### Search for the shear strain between [001] and [010] that gives GeSnSe2 (Pm) a target mean nearest-neighbour distance

At which shear strain between [001] and [010] does GeSnSe2 (Pm) have a mean nearest-neighbour distance of 2.690 Å? A deviation of up to 0.001 Å is accepted. The search uses PBEsol calculations run in VASP 6.6.1. Calculations can be performed at 0, +1.2, +2.4 and +3.6 % and at no other setting.

The first run is made at 0 %. It gives 2.701 Å. The first run used a setting at one end of the range. Its result was too high. Only settings on one side now remain. The next run uses +2.4 %. It gives 2.694 Å. A straight line through the last two runs reaches the target at about +3.8 %. The nearest available setting is +3.6 %. It gives 2.690 Å. This lies within the tolerance. The search ends after three runs.